## Choosing the strain along [100] under uniaxial stress for Ba3Ti2SnO9 (Cmmm) to reach a set mean nearest-neighbour distance

The question here is at which strain along [100] under uniaxial stress the mean nearest-neighbour distance of Ba3Ti2SnO9 (Cmmm) reaches 2.1540 Å, within 0.0005 Å. We answer it with r2SCAN+D3(BJ)-ATM calculations in the unnamed plane-wave code. The available settings for this search are -2.4, -1.2, 0, +1.2 and +2.4 %, so the answer has to be taken from these alone.

A first calculation at 0 % gives a value of 2.1500 Å. Because stretching a crystal usually moves its atoms apart, a result that is too low tells us which side of the range to try next. We therefore choose +2.4 % and obtain 2.1555 Å.

Based on a linear estimate through the last two runs, the target should lie at about +1.7 %. At +1.2 %, the nearest available setting, the result is 2.1528 Å. No setting among those available is within the tolerance. The results for the neighbouring settings +1.2 % and +2.4 % enclose the target of 2.1540 Å, and the nearer one is +1.2 % with 2.1528 Å. If the result varies linearly between them, the target corresponds to about +1.7 %.

The table below lists all runs described above, in the order in which they were made.

```
strain (%),mean nearest-neighbour distance (Å)
0,2.1500
2.4,2.1555
1.2,2.1528
```